This section follows a search among 12 crystals that contain lithium for an elastic constant C11 of 56.1 GPa, within 8.0 GPa, in which the candidates are calculated one at a time with PBEsol in the unnamed plane-wave code. The table below gives the volume per atom of every candidate, taken from earlier calculations.

\begin{tabular}{lrr}
\hline
candidate & structure & volume per atom (Å³) \\
\hline
LiAgB2O4 & I-4 & 8.45 \\
LiScO2 & P4\_12\_12 & 12.75 \\
LiHf2 & I4/mmm & 20.35 \\
Li2NbVO6 & R-3 & 9.80 \\
Li2TaNbO6 & P4/m & 11.26 \\
LiLu & CsCl type & 22.95 \\
LiSc2Co & Heusler & 15.99 \\
Li5HfAs2N & P4/mmm & 14.64 \\
LiCuS & P4\_2/mmc & 13.90 \\
Li4MgHg2Ge & R3m & 17.14 \\
LiFe3 & Cu3Au type & 10.59 \\
LiWO3 & R-3c & 10.41 \\
\hline
\end{tabular}

Earlier results for crystals that contain lithium show that those with a larger volume per atom mostly have a lower elastic constant C11. This guides the choice among the candidates.

For the first candidate, Li4MgHg2Ge, the elastic constant C11 is found to be 81.2 GPa.

This is too high, so a crystal with a larger volume per atom comes next: LiHf2, whose volume per atom is 20.35 Å³. It gives 147.6 GPa.

The result for LiHf2 has moved away from the target, against the rule of thumb, so the volume per atom cannot be all that counts. The search nevertheless goes on. Since the result exceeds the target, we turn to a larger volume per atom and take LiLu, with 22.95 Å³, which gives 52.9 GPa.

This meets the target 56.1 GPa within the tolerance, and the search among the crystals concludes after three runs.